# Tuning the volume per atom of W4Se7S (P3m1) through the strain along [1-100] under uniaxial stress

Using tblite at the GFN1-xTB level, I search for the strain along [1-100] under uniaxial stress that brings the volume per atom of W4Se7S (P3m1) to 19.08 Å³, with a tolerance of 0.02 Å³. The settings available to me were 0, +1.2, +2.4 and +3.6 %, and I have no results in between.

A first calculation at 0 % results in 18.58 Å³. At this point my result was too low. It is known that stretching a crystal usually gives it more volume, so the next setting I chose was +2.4 %, and it yielded 18.91 Å³. A straight line through the last two runs reaches the target at about +3.6 %. The nearest available setting is +3.6 %, which gives 19.07 Å³. This matches the target of 19.08 Å³ within the tolerance, so I stopped the search after three runs.